The task is to find, among 13 crystals that contain scandium, one with a density of 3.473 g/cm³, give or take 0.300 g/cm³. Each candidate is calculated in turn with optB88-vdW in CP2K. We already know the mean atomic mass of all candidates. Here it is:

```
candidate              mean atomic mass (u)
ScPd3 (Cu3Au type)                    91.05
LuScAs2O8 (I-4m2)                     41.48
Sc2Al3GaN6 (Cm)                       27.05
ScAs (rock salt)                      59.94
ScPt3 (Cu3Au type)                   157.55
Sc2TeSe (R-3m)                        74.12
NaScI2N2 (P4/mbm)                     58.29
ScAl3 (Cu3Au type)                    31.48
Sc2GeS4 (R3m)                         41.54
ScPtSb (half-Heusler)                120.60
Cs2ScAgCl6 (Fm-3m)                    63.13
Sc2GaIn3N6 (Cm)                       49.01
ScB3N4 (Imm2)                         16.68
```

Among crystals that contain scandium, a higher mean atomic mass usually goes with a higher density. The search uses this as a guide.

We start with Sc2TeSe. The calculation gives 5.335 g/cm³. This is above the target. A candidate with a lower mean atomic mass should help, and NaScI2N2 has one, at 58.29 u. Its result is 3.282 g/cm³. This crystal is the one the search was looking for.